To find the strain along [010] under uniaxial stress that brings the band gap of GaTlSe2 (I222) to 0.326 eV, within a tolerance of 0.007 eV, a sequence of PBE calculations was run with CP2K 2026.2. Calculations are available only at 0, +1, +2 and +3 %, so the answer has to be drawn from these settings.

A calculation at 0 % provides the starting value of 0.281 eV. A value that is too low at the very end of the range leaves only the settings on one side to be tried, and the search accordingly moved to +1 %, where the result was 0.328 eV.

This lies within the tolerance, and the search ended there. Exactly 0.326 eV would, by interpolation between the runs, be attained near +0.96 %.